This section searches 10 crystals that contain silicon for one with a band gap of 6.22 eV, to within 0.30 eV. Candidates are calculated one at a time with G0W0@PBE in VASP. The crystal structures were not relaxed with the method used for the properties but, in a preceding step, with PBE. For all candidates the mean atomic mass is available in advance, as shown below.

| candidate | structure | mean atomic mass (u) |
|---|---|---|
| MgSiO3 | R3c | 20.08 |
| Si5Ge | Imm2 | 35.51 |
| MgIn2SiO6 | P-6m2 | 37.80 |
| SiGeO4 | P-42_1m | 27.45 |
| ZrSiO4 | I-4m2 | 30.55 |
| Hf2Ni2SiGe | P-4m2 | 95.85 |
| SiO2 | I4_1/amd | 20.03 |
| HfSi5C6 | P3m1 | 32.58 |
| SiPbC2 | I-42d | 64.83 |
| Si5Ge3 | Cmm2 | 44.79 |

For crystals that contain silicon, it is known from earlier results that the mean atomic mass and the band gap mostly move in opposite directions: those with a higher mean atomic mass tend to have a smaller band gap. This served as a guide in choosing.

1. The first calculation is made for Hf2Ni2SiGe and gives 1.16 eV.
2. Since the result lies below the target, the next candidate should have a lower mean atomic mass. This is SiPbC2, with 64.83 u, and its calculation gives 1.65 eV.
3. This is too low, so a crystal with a lower mean atomic mass is tried next: SiGeO4, whose mean atomic mass is 27.45 u. It gives 4.99 eV.
4. As this is below the target, the next candidate is SiO2, whose mean atomic mass of 20.03 u is lower. Its calculation yields 8.65 eV.
5. The last two results define a straight line that reaches the target at a mean atomic mass of about 24.96 u. Of the candidates not yet calculated, MgSiO3 (20.08 u) is closest, and its result is 7.73 eV.

After five runs, the search stops here. The mean atomic mass of the wanted crystal should lie between 20.08 u and 27.45 u, as follows from the results gathered so far and from the rule used to guide the search. No untried candidate has a mean atomic mass in this range, and the nearest value found was 4.99 eV for SiGeO4.